### The maximum zone-centre phonon frequency without LO shift of crystals that contain cadmium: finding a match to a target

With PBE in VASP, the maximum zone-centre phonon frequency without LO shift of 16 crystals that contain cadmium is calculated in turn to find one within 20.0 cm⁻¹ of 366.9 cm⁻¹. The candidates and their known mean atomic mass are as follows:

| candidate | mean atomic mass (u) |
|---|---|
| CdTiO3 (R-3) | 41.65 |
| ZnCdSeS (Pmm2) | 72.21 |
| MgCd2HgS4 (Amm2) | 72.24 |
| BeCd3Te2Se2 (P3m1) | 94.92 |
| Mg2ZnCdO4 (P3m1) | 36.30 |
| ZnCd3S4 (P-43m) | 66.36 |
| Zn3CdS4 (P3m1) | 54.60 |
| HgCdTe2 (R3m) | 142.05 |
| MnCdTe2 (P3m1) | 105.64 |
| CdPdO2 (Pmna) | 62.71 |
| LiMgCdPd (F-43m) | 62.52 |
| Zn2Cd2TeSe3 (Fmm2) | 90.01 |
| MgZn2Cd2S5 (R3m) | 54.02 |
| ZnCdTe2 (Pmn2_1) | 108.25 |
| CdAs2 (Pna2_1) | 87.42 |
| Al2CdSe4 (spinel) | 68.89 |

Earlier results for crystals that contain cadmium show that those with a higher mean atomic mass mostly have lower values of maximum zone-centre phonon frequency without LO shift. This guides the choice.

1. First comes MnCdTe2, which gives 176.0 cm⁻¹.
2. That is too low, so a crystal with a lower mean atomic mass comes next: MgCd2HgS4, with 72.24 u. It gives 309.5 cm⁻¹.
3. Linear estimate from the last two results: a mean atomic mass of about 57.88 u. Next is Zn3CdS4, nearest at 54.60 u, giving 326.8 cm⁻¹.
4. Too low. Moving to a lower mean atomic mass, the next candidate is CdTiO3 (41.65 u), which yields 657.9 cm⁻¹.
5. A straight line through the last two results puts the target at a mean atomic mass of about 53.03 u. Of the crystals left, MgZn2Cd2S5 comes nearest (54.02 u), and it gives 372.9 cm⁻¹.

The search therefore ends here with the crystal sought.